### Share of As replaced by Sb as a control on the mean nearest-neighbour distance of PbAs2O6 (P-31m)

My aim in this section is to find the share of As replaced by Sb at which PbAs2O6 (P-31m) attains a mean nearest-neighbour distance of 2.0106 Å, to within 0.0100 Å. The calculations were done with SevenNet-l3i5, using SevenNet. Calculations are available only at the following settings: 0, 25, 50, 75 and 100 %.

At 50 %, the starting point, the result is 1.9777 Å.

Being below the target, this result calls for a second run to establish the direction. At 25 % I obtain 1.9663 Å.

The last step went the wrong way, so I turned to 75 %, on the other side. This gives 2.0332 Å.

I have to conclude that none of the available settings is within the tolerance. The results for the neighbours 50 % and 75 % bracket the target of 2.0106 Å. Of these, 75 % comes closest, giving 2.0332 Å. A straight line through the two results would meet the target at roughly 65 %.

All of the runs discussed so far appear in the table that follows, in the order in which I performed them.

```
share replaced (%)  mean nearest-neighbour distance (Å)
50                                               1.9777
25                                               1.9663
75                                               2.0332
```